Calculations with PBE in CP2K are used to determine the biaxial strain in the (0001) plane at which Li2TaNbO6 (R-3) reaches a band gap of 2.734 eV, allowing a deviation of 0.007 eV. Calculations are available only at -1.5, 0, +1.5 and +3 %, so the answer can be given only in terms of these settings.

Starting at 0 %, the first run returns 2.781 eV. Since the result is too high and the direction of change is not yet known, a second run is carried out at -1.5 %, which yields 2.813 eV. From a straight line through the last two results, the target should be reached at about +2.2 %, and the run at the nearest available setting, +1.5 %, yields 2.733 eV. The result is thus within the tolerance, which concludes the search after three runs.